**Which of the films that contain arsenic has the electron affinity we want**

To find, among 11 films that contain arsenic, the one with an electron affinity of 4.07 eV, within 0.03 eV, I calculated the candidates one by one using PBE in VASP. For the structures, I took the ones previously relaxed with PBEsol. The following table gives the band gap of all the candidates, as found in earlier calculations.

```
candidate	crystal structure	film	band gap (eV)
Al2B3As5(11-20)	R3m	7.2 Å	0.59
Ga5As4P(11-20)	R3m	7.9 Å	1.00
AlGa4As3P2(100)	I-4m2	7.9 Å	1.06
AlGa2Sb2As(010)	Imm2	8.5 Å	0.65
AlInAs2(11-20)	R3m	4.2 Å	1.71
BaZn2As2(101)	–	12 Å, As at the surface	0.40
Al2GaAs3(11-20)	P3m1	10.0 Å	0.73
Al5As2P3(100)	Imm2	5.9 Å	0.30
BAs(110)	zinc blende	16.9 Å	0.27
GaInAs2(11-20)	R3m	10.4 Å	0.79
CuAsS(100)	Pnma	11.3 Å	0.19
```

Earlier results for films that contain arsenic show that those with a larger band gap mostly have a smaller electron affinity, and I used this to guide the choice.

1. The first candidate was CuAsS(100), with an electron affinity of 4.14 eV.
2. This was too high, which called for a larger band gap. I chose BAs(110) at 0.27 eV, and the result was 4.78 eV.
3. Against expectation, the value for BAs(110) drifted away from the target, a sign that the band gap is not all that matters. I went on searching. Since the result was above the target, I moved to AlGa4As3P2(100), with a larger band gap of 1.06 eV, and got 4.09 eV.

That matches 4.07 eV, so this crystal is the one the search was after.